## Screening crystals that contain sulfur for a particular isotopically pure lattice thermal conductivity at 300 K

One at a time, 16 crystals that contain sulfur are examined with PBEsol in VASP to find a crystal whose isotopically pure lattice thermal conductivity at 300 K comes to 24.5 W/(m K), within 0.9 W/(m K).

Each candidate's Debye temperature is known from earlier work of this kind and is shown in the following table.

| candidate | structure | elastic Debye temperature (K) |
|---|---|---|
| KLaS2 | R-3m | 281.40 |
| FeSeS | P2_12_12 | 572.69 |
| Cd2HgS3 | Imm2 | 196.73 |
| ZnAgPS4 | I-4 | 262.65 |
| Hg4SeS3 | Pmm2 | 158.02 |
| Zn2BeS3 | P3m1 | 419.96 |
| CdHgS2 | P-4m2 | 187.20 |
| K2S | antifluorite | 240.94 |
| Cd3Te2S | I-4m2 | 172.92 |
| Mg2SeS | P3m1 | 280.96 |
| Hg4TeS3 | P-43m | 148.82 |
| Zn2TeS | R3m | 267.56 |
| Cd5TeSeS3 | R3m | 190.87 |
| Pb3SeS2 | P-3m1 | 222.64 |
| Cd3TeSeS | Imm2 | 180.74 |
| Mg2CdSeS2 | Cmc2_1 | 252.42 |

Earlier results for crystals that contain sulfur show that those with a higher Debye temperature mostly also have a higher isotopically pure lattice thermal conductivity at 300 K, and this guides the choice among the candidates.

1. For Cd3Te2S, the first crystal examined, the result is 3.7 W/(m K).
2. The last result lies below the target, which points to a crystal with a higher Debye temperature. Zn2BeS3, at 419.96 K, produces 24.5 W/(m K).

This crystal is therefore the one sought, and the search ends here.